Among 13 films with (11-20) faces, is there one whose electron affinity comes to 4.021 eV, within 0.060 eV? The electron affinity of each candidate is worked out in turn, using rSCAN in VASP. The structures used here come from an earlier relaxation with PBE, a different method from the one used for the values.

The band gap of every candidate is known from earlier calculations and is listed here.

```
candidate           crystal structure                    film  band gap (eV)
BeSe(11-20)                  wurtzite                   3.7 Å            4.3
Al5As2P3(11-20)                   R3m                   7.9 Å            1.6
GaAlN2(11-20)                     R3m                   4.7 Å            1.6
BiSb(11-20)                       R3m                  11.2 Å            0.2
ZnBeO2(11-20)                    P3m1                   7.4 Å            2.9
ZnGeN2(11-20)                     R3m                   9.7 Å            0.4
Mg5Se2S3(11-20)                   R3m                   6.2 Å            3.4
In2BiSb(11-20)                      –  7 Å, Bi at the surface            0.4
Ge2SnTe2Se(11-20)                P3m1                   4.2 Å            1.0
In6BiSb3As2(11-20)                  –  7 Å, As at the surface            0.5
SrMg2N2(11-20)                  P-3m1                   5.5 Å            0.4
AlP(11-20)                   wurtzite                   7.8 Å            2.2
Al5As3P2(11-20)                   R3m                   8.0 Å            1.5
```

The choice is guided by what earlier results show for films with (11-20) faces: those with a larger band gap mostly have a smaller electron affinity. The first candidate is In2BiSb(11-20), with an electron affinity of 4.245 eV. Too high, so we turn to a larger band gap, choosing Ge2SnTe2Se(11-20) (1.0 eV), which gives 4.017 eV. This is the crystal being sought, so the search ends here.